Tuning the minimum direct gap of CaS (rock salt) through the shear strain between [110] and [001]

My goal was a minimum direct gap of 3.14 eV for CaS (rock salt), within 0.01 eV, by adjusting the shear strain between [110] and [001]. I did the calculations in Elk at the PBE level. I can't choose the setting freely. The runs can be done at 0, +2.25, +4.5 and +6.75 % and at no other values.

The first calculation was at 0 %. It came out at 3.18 eV.

The value from my first run was too high, and that run had used the last setting available in that direction. That left one side only, so I tried +2.25 % and got 3.12 eV.

I could not find a setting within the tolerance. The target, 3.14 eV, lies between what I got for 0 % and for +2.25 %, which are next to each other in the list. +2.25 % is closer, with 3.12 eV, and linear interpolation suggests the target would be reached near +1.5 %.